The task is to find, among 14 crystals that contain antimony, the one with an effective electron mass of 0.96 mₑ within 0.03 mₑ. Calculations with PBE in ABINIT treat the candidates one by one. Earlier calculations provide the band gap of every candidate. The table shows these values.

```
candidate           band gap (eV)
Li3Sb (P6_3/mmc)             0.50
B6Sb (R-3m)                  2.00
Al3Ga2SbAs2P2 (Cm)           0.79
TaBi2SbO8 (Immm)             0.34
AuSbS2 (C2/c)                1.35
Al3SbAs2 (P3m1)              0.58
PbSbAsO6 (P312)              1.98
NaSbF6 (Fm-3m)               4.89
Al5GaSb6 (P3m1)              0.59
Li2ScSbS4 (C2/m)             1.19
Na2BiSbO4 (C2)               1.19
Na3Li3Sb2 (P3m1)             0.90
AlBSbP (P3m1)                0.68
NaSbO2 (C2/c)                1.49
```

For crystals that contain antimony, earlier results link a larger band gap to a larger effective electron mass in most cases. The choice of the next candidate follows this trend. The search starts with Al3Ga2SbAs2P2, whose effective electron mass comes out at 0.11 mₑ. The result falls short of the target. The search moves to a larger band gap and takes NaSbF6 (4.89 eV), which gives 0.94 mₑ. This crystal meets the target of 0.96 mₑ, so no further candidate follows.